Take Al4AuPd (R-3m). We change its pressure until the lattice parameter c is 20.3275 Å, within 0.0200 Å. The calculations are MACE-MPA-0, done in MACE. Nothing between the listed points is computed. The available settings are 0, 2.5, 5, 7.5 and 10 GPa.

Start with 0 GPa. The value comes out at 20.8267 Å. Right now we are too high. From physics, pressure usually shortens the lattice parameters. So the next run should use 5 GPa. That run gives 20.5485 Å.

The last two runs define a straight line. That line reaches the target around 9.0 GPa. So we go to 10 GPa, which gives 20.3297 Å. That result falls inside the tolerance. The search ends here, with three runs in total.

Here are all the runs from above, in the order they were made.

```json
[
  {"pressure (GPa)": 0, "c (Å)": 20.8267},
  {"pressure (GPa)": 5, "c (Å)": 20.5485},
  {"pressure (GPa)": 10, "c (Å)": 20.3297}
]
```